This entry seeks the biaxial strain in the (010) plane at which TaNbP2 (Cm) has a mean nearest-neighbour distance of 2.538 Å. A deviation of 0.001 Å is accepted. The runs use PET-OMat-S in UPET. The permitted settings are -0.8, 0, +0.8 and +1.6 %. Runs at other settings are not possible.

Starting at +1.6 % gives a value of 2.555 Å.

The result up to now is too high. The relevant fact is that stretching a crystal usually moves its atoms apart. This points toward 0 %. At 0 % the value is 2.538 Å. The result matches the target of 2.538 Å within the tolerance. The search stops after two runs.